# Finding the strain along [001] under uniaxial stress at which Mn3Ge (Cu3Au type) reaches a target uniaxial stress

The task is to bring the uniaxial stress of Mn3Ge (Cu3Au type) to 3.003 GPa, within 0.300 GPa, by changing the strain along [001] under uniaxial stress. Each run is a PET-OMat-S calculation in UPET 0.3.1. The available settings are -3, -1.5, +1.5 and +3 %. Runs at any other setting are not possible.

The first run, at +1.5 %, gives 1.479 GPa.

So far the result is too low. Because more stretching needs more tensile stress, the next setting is +3 %. It gives 3.124 GPa. That is within the tolerance, so the search stops here.